The question is at which pressure the mean nearest-neighbour distance of VO (I4/mmm) reaches 2.119 Å, within 0.001 Å. Calculations with PBE in VASP 6.6.1 answer it. Runs are possible only at the following settings: 0, 2, 4 and 8 GPa.

The search starts at 0 GPa. The result is 2.132 Å. The current value is too high. It is known that pressure usually brings the atoms closer together. The next setting is chosen on that basis. The run uses 2 GPa. It gives 2.125 Å. By a straight line through the last two points, the target lies near 3.7 GPa. 4 GPa is the nearest setting available. It yields 2.118 Å. This value is within the tolerance around the target of 2.119 Å. The search is complete after three runs.